### AlSb (zinc blende): determination of the strain along [110] under uniaxial stress that yields a target mean nearest-neighbour distance

The strain along [110] under uniaxial stress at which the mean nearest-neighbour distance of AlSb (zinc blende) equals 2.659 Å within 0.001 Å is sought. Calculations are carried out with PBEsol in VASP. Runs are restricted to the settings -3, -1.5, 0, +1.5 and +3 %.

The initial setting is 0 %, for which the calculation gives 2.671 Å. The value obtained so far is too high. Since stretching a crystal usually moves its atoms apart, the next run is made with -1.5 %, which gives 2.660 Å. With this result inside the tolerance, the search is complete after two runs.